For Al2TeSe (single layer), the share of Te replaced by S is varied until the band gap is 1.942 eV within 0.010 eV. Each run is a PBEsol calculation in VASP. Calculations are available at 0, 33.3, 66.7 and 100 % and at no other settings.

The first run, at 0 %, gives 1.462 eV. The first run used an extreme setting and gave a value that is too low, so only settings on one side remain. Next is 66.7 %, which gives 1.946 eV.

This is within the tolerance, so the search ends. Between the runs, exactly 1.942 eV corresponds to about 66.1 %.